The target was a band gap of 2.07 eV, within 0.08 eV, among 10 crystals of space group P3m1. Calculations used PBEsol+SOC in GPAW 26.7.0, one candidate at a time. The calculations used structures relaxed beforehand with PBE. Known values of the mean atomic mass for the candidates were as follows.

| candidate | mean atomic mass (u) |
|---|---|
| HfSiC2 | 57.65 |
| YGaN2 | 46.66 |
| Si5Sn | 43.19 |
| AlB2AsP2 | 30.91 |
| ScBN2 | 20.95 |
| AlBN2 | 16.45 |
| TiSiC2 | 24.99 |
| Cu2SeS | 59.53 |
| Ga2B3SbN6 | 31.47 |
| ZrSiC2 | 35.83 |

The search drew on earlier results for crystals of space group P3m1, in which a higher mean atomic mass mostly coincided with a smaller band gap.

The search began with ZrSiC2, which gave 1.03 eV.

The result lay below the target. The next candidate, TiSiC2, had a lower mean atomic mass (24.99 u) and gave 1.06 eV.

Too low. A lower mean atomic mass was sought, and AlBN2, at 16.45 u, gave 3.85 eV.

From the last two points, a straight line gave about 21.90 u for the mean atomic mass at the target. ScBN2, with 20.95 u, was nearest among those left and gave 2.07 eV.

This crystal met the target, so the search stopped here.